# Searching over biaxial strain in the (001) plane for a target mean nearest-neighbour distance in Zn2SeS (P-4m2)

For Zn2SeS (P-4m2) I wanted the biaxial strain in the (001) plane at which the mean nearest-neighbour distance reaches 2.3983 Å, within 0.0010 Å. I searched for it with PBE+D3(BJ) calculations in VASP. Runs can be done at 0, +1.5, +3 and +4.5 % and at no other setting.

I began with a run at 0 % and got 2.3687 Å. The current value is too low. Stretching a crystal usually moves its atoms apart, so I chose +3 % as the next setting. It gave 2.3887 Å.

The last two runs put the target at about +4.4 % on a straight line. At +4.5 %, the nearest available setting, I got 2.3986 Å. Since this lies within the tolerance, no further runs were needed. The search took three runs in total.